## Screening crystals of four elements by band gap

Among 16 crystals of four elements, the search looks for a band gap of 0.60 eV, within 0.10 eV. Each candidate receives its own calculation with PBEsol in VASP. The calculations use crystal structures relaxed beforehand with another method, r2SCAN. For every candidate, the mean atomic mass is already known and appears in the table.

```
candidate,structure,mean atomic mass (u)
Ga2In2Sb3P,Cmm2,95.67
Si3Ge2PbC2,Cmm2,57.59
Zn3Pb3Se4S2,P4mm,99.81
CsCSN,Pnma,47.75
Ba4SrSn5O15,P4/mmm,58.82
Rb2TaAgS4,Fddd,73.50
Ba2SrTi3O9,Cmmm,43.32
SrLuCuS3,Cmcm,70.39
Ba2NbBiO6,Amm2,67.25
Nb3VSiC3,P3m1,49.22
KLaZr2O6,Pmm2,45.64
Ba4Sn5PbO15,P4/mmm,63.60
Sr2NbBiO6,Amm2,57.31
Cd2Hg2Te3Se,R3m,135.97
Sc2TaNbO8,I-4,40.98
Ba3HfPb2O9,P4/mmm,76.59
```

For crystals of four elements, earlier results link a higher mean atomic mass to a smaller band gap in most cases. The choice of the next candidate follows this trend. Ba3HfPb2O9 comes first and gives 0.00 eV. Since the value lies below the target, the search picks Ba2NbBiO6, whose mean atomic mass of 67.25 u is lower. It gives 0.61 eV. This crystal is the one the search looks for, so the search stops here.